Picking out a crystal with the right formation energy from crystals of three elements

Here we search among 15 crystals of three elements for a formation energy of −0.708 eV/atom. A result within 0.100 eV/atom counts as a match. We calculate the candidates one after another with r2SCAN in VASP 6.6.1. The table below lists the mean nearest-neighbour distance of each candidate, known from earlier calculations.

| candidate | structure | mean nearest-neighbour distance (Å) |
|---|---|---|
| SiGe5Sn2 | R3m | 2.50 |
| CsMgSb | P4/nmm | 3.24 |
| HfWO5 | Pm | 1.89 |
| SiSn2Pb5 | R3m | 2.83 |
| Mo2Si3Ge | Aem2 | 2.59 |
| Hf3NbO8 | Pm-3m | 2.17 |
| Be4TeS7 | F-43m | 2.12 |
| AlCuSe2 | I-42d | 2.41 |
| Hf2Te3Se | Pm | 2.78 |
| Rb4SiO4 | P-1 | 2.14 |
| Hg2TeS | P4/mmm | 2.92 |
| YFeCo | Imma | 2.67 |
| NbWSi4 | Cmmm | 2.65 |
| HfWO4 | P-42_1m | 1.99 |
| Li4SeS3 | P3m1 | 2.41 |

When we choose among the candidates, a pattern from earlier results helps. In crystals of three elements, those with a larger mean nearest-neighbour distance mostly also have a higher formation energy. The first candidate is HfWO5. Its formation energy comes out as −2.847 eV/atom. Too low, so next comes SiGe5Sn2 with a larger mean nearest-neighbour distance of 2.50 Å, giving 0.080 eV/atom. Since the value exceeds the target, the next candidate should have a smaller mean nearest-neighbour distance. The calculation for Hf3NbO8, whose mean nearest-neighbour distance is 2.17 Å, gives −3.513 eV/atom. Since the value is too low, a crystal with a larger mean nearest-neighbour distance is chosen next. This is AlCuSe2, with 2.41 Å, and it gives −0.761 eV/atom. Because this result is within the tolerance, this crystal is the one we were looking for.